We look for the biaxial strain in the (001) plane at which NbC (rock salt) has a c-axis Drude plasma energy of 7.627 eV, within 0.006 eV. All runs use PBEsol in Quantum ESPRESSO. At present, runs can be done only at -1.6, -0.8, +0.8 and +1.6 %.

Starting at +0.8 % gives 7.506 eV.

This is too low, and one run does not show which way to go, so a second run follows at -1.6 %. It gives 7.626 eV.

This is close enough to the target, and the search ends after two runs.